At which thickness of a film with (110) faces does the ionisation energy of LiBO2 (I-42d) come to 6.147 eV? We accept results within 0.020 eV. The calculations use PBE in VASP 6.6.1. The runs are limited to 4.5, 6, 7.4 and 8.9 Å.

At 6 Å, the first run gives 6.428 eV.

That is too high. To find out which way to go, we make a second run at 4.5 Å. The result is 6.148 eV. This result is within the tolerance. The search took two runs in total.